Searching crystals that contain magnesium for a target minimum direct gap

Among 12 crystals that contain magnesium, the crystal with a minimum direct gap of 1.45 eV, within 0.20 eV, was searched for by calculating candidates individually with HSE06 in VASP.

Prior calculations have established the formation energy of all the candidates, and we summarise them as follows.

| candidate | structure | formation energy (eV/atom) |
|---|---|---|
| Ba2MgO3 | P-3m1 | -2.38 |
| MgSc2O4 | R3m | -3.40 |
| Mg5HgO6 | P-6m2 | -2.25 |
| MgGeAs2 | I-42d | -0.36 |
| La2MgSiO6 | R-3 | -3.33 |
| MgHgGe2As4 | I-4 | -0.20 |
| Mg2SiSnAs4 | I-4 | -0.41 |
| MgS | zinc blende | -1.55 |
| MgGeS3 | R-3 | -0.67 |
| Mg2ScCuS4 | I-42m | -1.43 |
| MgCdSe2 | R3m | -1.08 |
| Mg2CdHgTe4 | P3m1 | -0.73 |

Among crystals that contain magnesium, earlier results show that a higher formation energy generally goes with a smaller minimum direct gap. This trend guided the choice of candidates.

The first candidate, Ba2MgO3, gave a minimum direct gap of 3.71 eV. The result lies above the target. The next candidate, Mg2CdHgTe4, has a higher formation energy (-0.73 eV/atom) and gave 1.33 eV. As the value lies within the tolerance, this is the crystal sought, found after two runs.